We look for the biaxial strain in the (11-20) plane that brings the volume per atom of InTlB2O6 (R-3) to 10.79 Å³, to within 0.02 Å³, with r2SCAN calculations run in VASP. You can run the calculation at -3, -2, -1 and 0 %, but at no other setting.

A first calculation at 0 % yields 11.04 Å³.

The value so far is too high. Since stretching a crystal usually gives it more volume, the next setting is -2 %, which gives 10.79 Å³.

That meets the target 10.79 Å³ within the tolerance. Search complete after two runs.